# Search among crystals of space group I-42d that contain sulfur for a chosen lattice parameter a

Question: which of 14 crystals of space group I-42d that contain sulfur has a lattice parameter a of 5.9935 Å, within 0.0300 Å? Method: PET-OMat-S+D3(BJ) in UPET 0.3.1, one candidate per run. The table below gives the known mean atomic mass of every candidate.

```
candidate	mean atomic mass (u)
Cd2SeS	83.96
LiAlS2	24.51
Cd2TeS	96.12
AlCuS2	38.66
CuBS2	34.62
SiS2	30.74
TiS2	37.33
InAgS2	71.70
AgBS2	45.70
GaCuS2	49.35
AgGaS2	60.43
LiInS2	46.47
CuInS2	60.62
AlAgS2	49.74
```

For crystals of space group I-42d that contain sulfur, the mean atomic mass and the lattice parameter a mostly rise together. Earlier results show this. The choice of the next candidate follows it.

GaCuS2 is calculated first. It gives 5.3064 Å. The value falls short. Moving to a higher mean atomic mass, the next candidate is Cd2TeS (96.12 u). It gives 6.2004 Å. A linear estimate from the last two results gives a mean atomic mass of about 85.30 u. The closest remaining candidate is Cd2SeS, at 83.96 u. The result is 5.9956 Å. This crystal is the one sought. The search ends.